Calculations with r2SCAN in GPAW 26.7.0 were used to find the biaxial strain in its plane at which Cu2WS4 (single layer) has an electron affinity of 4.162 eV, within 0.009 eV. No runs can be made at settings other than 0, +1, +2 and +4 %.

At 0 %, the first run gave 4.118 eV. Since the first run already used an extreme setting and its value came out too low, the search could only continue in one direction. The next run was made at +1 %, which gave 4.162 eV. The tolerance is met by this value, so the search was concluded.